**Finding the strain along a shortest lattice vector under uniaxial stress that gives BiSbTe2Se (single layer) the wanted mean nearest-neighbour distance**

To find the strain along a shortest lattice vector under uniaxial stress for which the mean nearest-neighbour distance of BiSbTe2Se (single layer) equals 2.9786 Å within 0.0006 Å, we run a series of PBEsol calculations in VASP. Runs can be carried out at -3, -1.5, 0, +1.5 and +3 % but not in between or beyond these settings.

Our first run is at -3 % and gives 2.9659 Å. It is well established that stretching a crystal usually moves its atoms apart. With the current value too low, the sensible next choice is -1.5 %, and it yields 2.9695 Å. The step helped, though not enough. Continuing to +1.5 % gives 2.9752 Å. A linear estimate from the last two results puts the target near +3.3 %. We therefore run at +3 %, the closest available setting, and obtain 2.9783 Å. The result falls within the tolerance, which completes the search in four runs.